Finding the pressure that gives Nb2SiC (Pmmn) the wanted lattice parameter c

To find the pressure that gives Nb2SiC (Pmmn) a lattice parameter c of 7.59 Å (within 0.01 Å), I ran VASP with PBE at several settings. The calculations can only be done at 0, 4, 8, 12 and 16 GPa, so those are the values to pick from.

At 0 GPa, the result was 7.64 Å. The value so far is too high. We know that pressure usually shortens the lattice parameters. So I tried 4 GPa next. It gives 7.59 Å. This lies within the tolerance of the target. The search took two runs.